# What strain along [0001] under uniaxial stress brings GaAlN2 (P3m1) to the wanted electronic permittivity

Problem: find the strain along [0001] under uniaxial stress for which the electronic permittivity of GaAlN2 (P3m1) is 5.191, within 0.005. Method: calculations with PBEsol, carried out in VASP. Only the settings 0, +1, +2 and +3 % are available for the runs, so the answer has to be one of these.

A first run is made at +1 %, and it gives 5.156.
Too low so far. To learn which way the value moves, we make a second run at +2 %, which gives 5.189.
Since this value lies within the tolerance, no further run is needed.